This search asks at which biaxial strain in the (001) plane TiRh (P4/mmm) reaches a density of 8.56 g/cm³, within 0.01 g/cm³. VASP 6.6.1 with r2SCAN-L supplies the values. The available runs use -2, -1, 0, +1 and +2 %, and nothing lies in between.

Starting at +1 %, we find 8.35 g/cm³.
At this point the value is too low. The next run uses 0 %, because stretching a crystal usually lowers its density, and it gives 8.39 g/cm³.
Still not far enough, so the search moves further to -1 %, which gives 8.46 g/cm³.
A linear estimate gives about -2.4 %. Since -2 % is the nearest available setting, we run it and get 8.55 g/cm³.
This meets the target of 8.56 g/cm³ within the tolerance, after four runs in total.